### Searching among crystals that contain tin for a given density

One at a time, candidates from 9 crystals that contain tin are calculated with PET-MAD-S 1.6 in UPET, until one shows a density of 4.182 g/cm³ within 0.200 g/cm³.

The candidates and their known mean atomic mass are as follows:

| candidate | structure | mean atomic mass (u) |
|---|---|---|
| SiSnPb2As4 | I-4 | 108 |
| SiSn | R-3m | 73 |
| SiGeSn2O8 | P2/m | 39 |
| Ge9Sn | Imm2 | 77 |
| Li2SnO3 | Cmc2_1 | 30 |
| Pt4Si3Sn3 | P-6m2 | 122 |
| ZnAu2SnS4 | I-42m | 88 |
| KSn2Br5 | I4/mcm | 85 |
| Sn2Pb | P2 | 148 |

For crystals that contain tin, earlier results suggest that the density is mostly higher where the mean atomic mass is higher. The choice of candidates follows this trend.

The calculation for Ge9Sn, the first candidate, gives 5.309 g/cm³. Too high, so SiSn is tried next, with a lower mean atomic mass of 73 u. Its result is 4.471 g/cm³. That is too high, so a crystal with a lower mean atomic mass comes next: SiGeSn2O8, whose mean atomic mass is 39 u. It gives 6.276 g/cm³. The result for SiGeSn2O8 does not follow the rule of thumb and lies further from the target. Other factors besides the mean atomic mass play a part, and the search goes on. Since the value is too high, the search turns to a lower mean atomic mass, choosing Li2SnO3 (30 u). It gives 4.186 g/cm³. With this result the target is met, and the search among the crystals is complete.